# Selection of a crystal from crystals of space group P-62m by its maximum zone-centre phonon frequency without LO shift

Sought: a crystal among 11 crystals of space group P-62m whose maximum zone-centre phonon frequency without LO shift is 457 cm⁻¹, within 10 cm⁻¹. The maximum zone-centre phonon frequency without LO shift is obtained with SevenNet-l3i5 in SevenNet, for one candidate at a time.

Earlier calculations provide the volume per atom of every candidate. The values are shown below.

| candidate | volume per atom (Å³) |
|---|---|
| PdPtGe | 15.78 |
| K5CuSe3 | 35.62 |
| Co2NiPdP2 | 11.89 |
| Ta4V2C3N3 | 10.43 |
| Ta2NbP3 | 16.00 |
| FePtAs | 14.47 |
| ZrNiP | 14.47 |
| K5AgSe3 | 37.09 |
| Mg6Si2B | 17.97 |
| YGaSi | 20.10 |
| Ru2P | 13.47 |

For crystals of space group P-62m, earlier results indicate that the maximum zone-centre phonon frequency without LO shift mostly falls as the volume per atom rises. Candidates were therefore chosen on this basis.

Ta2NbP3 is calculated first. A maximum zone-centre phonon frequency without LO shift of 362 cm⁻¹ is obtained. Since the value is too low, a candidate with a smaller volume per atom is chosen. Ta4V2C3N3 (10.43 Å³) gives 704 cm⁻¹. With the result too high, PdPtGe is taken next, as its volume per atom of 15.78 Å³ is larger. It gives 221 cm⁻¹. A straight line through the last two results puts the target at a volume per atom of about 13.17 Å³. Of the remaining candidates, Ru2P comes closest with 13.47 Å³, and it gives 452 cm⁻¹. The target of 457 cm⁻¹ is matched within the tolerance by this crystal, and the search was closed after four runs.